Search over biaxial strain in its plane for a target mean nearest-neighbour distance in VClO (single layer)

Goal: a mean nearest-neighbour distance of 2.0783 Å (within 0.0030 Å) for VClO (single layer), reached by changing the biaxial strain in its plane. Calculations were done with PBEsol in VASP. Runs were only possible at 0, +1.2, +2.4 and +4.8 %.

The first run, at +2.4 %, gave 2.1096 Å.
Because stretching a crystal usually moves its atoms apart and the last result was too high, the next setting followed directly: +1.2 %. Its run gave 2.0940 Å.
From a linear estimate through the last two runs, the target lay at about 0.0 %. We ran the nearest available setting, 0 %, and got 2.0794 Å.
This was within the tolerance, so the search ended after three runs.